The aim is to find the biaxial strain in the (001) plane at which RuMoN2 (Cmc2_1) has a volume per atom of 9.83 Å³, to within 0.02 Å³. Calculations were performed with PBE using VASP. Results exist for the settings -2, -1, 0, +1 and +2 % only. Intermediate settings were not computed.

The search begins at 0 %, where the result is 10.07 Å³. As stretching a crystal usually gives it more volume, and the value obtained so far was too high, the search continued with -2 %. The result was 9.83 Å³. As the result falls within the tolerance, the search is complete.